### Screening crystals that contain tungsten by density

Here we go through 11 crystals that contain tungsten, calculating the density of one at a time with PBE in SIESTA 5.4.2, until one reaches 10.152 g/cm³ within 0.300 g/cm³. Below, each candidate is shown with its mean atomic mass, which is known beforehand.

```
candidate  structure  mean atomic mass (u)
TaW2Mo          Cmm2                   161
TaCo3CuW         R3m                   101
WAs           I4_1md                   129
NbCr2WN2        P4mm                    68
AgW6            Fmmm                   173
HfTiW2O8        Pmmm                    60
HfWSe5          I4mm                   108
TiAlW          P-6m2                    86
W2Si3Ge         Aem2                    87
Ru2W3Mo         Amm2                   142
WMoO4           Cmmm                    57
```

Among crystals that contain tungsten, a higher mean atomic mass has in earlier results mostly gone with a higher density, and we use this to pick the next candidate.

First we calculate TaW2Mo and obtain 16.163 g/cm³. Too high, so we pick a lower mean atomic mass. For TaCo3CuW, with 101 u, we get 13.299 g/cm³. Since the value is too high, we move to NbCr2WN2, which has a lower mean atomic mass (68 u). The result is 10.226 g/cm³. This crystal meets the target of 10.152 g/cm³, so the search stops after three runs.